The biaxial strain in the (001) plane is sought at which Ca3Cu2Cl2O4 (I4/mmm) has a strain normal to the plane of 2.18 %, with a tolerance of 0.20 %. Calculations with PBE in VASP decide the question. Runs can be performed at -1, -0.5, +0.5 and +1 %, and at no other setting.

Starting at −0.5 %, the result is 1.06 %. The setting −1 % is chosen next, since the value so far is too low and a crystal that is stretched in a plane usually gets thinner across it. The calculation at −1 % gives 2.25 %. The deviation from 2.18 % is within the tolerance. The search is complete after two runs. Linear interpolation between the runs places the exact value of 2.18 % at about −0.971 %.